Search over pressure for a prescribed lattice parameter a of ZrO (P-62m)

The aim here is to find the pressure for which ZrO (P-62m) has a lattice parameter a of 5.2477 Å, to within 0.0080 Å. Calculations were carried out with VASP at the r2SCAN level. Runs are available at 0, 5, 10, 15 and 20 GPa and at no other settings.

The initial setting of 0 GPa results in 5.2865 Å. The value obtained so far is too high. Since pressure usually shortens the lattice parameters, the next run was made at 5 GPa, which gives 5.2436 Å. This lies within the tolerance, and the search ends here. Exactly 5.2477 Å would be expected near 4.52 GPa, as estimated by interpolation between the runs.